The aim is to locate the strain along [100] under uniaxial stress for which the volume per atom of Zr2Ni (I4/mcm) comes to 17.72 Å³ within 0.01 Å³, using PET-OMAD-S in UPET. The calculations can only be done at -1.2, 0, +1.2 and +2.4 %, not at values in between.

At 0 %, the first result is 17.68 Å³. Because stretching a crystal usually gives it more volume, a result that is too low points toward +1.2 %. Running that setting gives 17.72 Å³. The result is within the tolerance, which ends the search after two runs.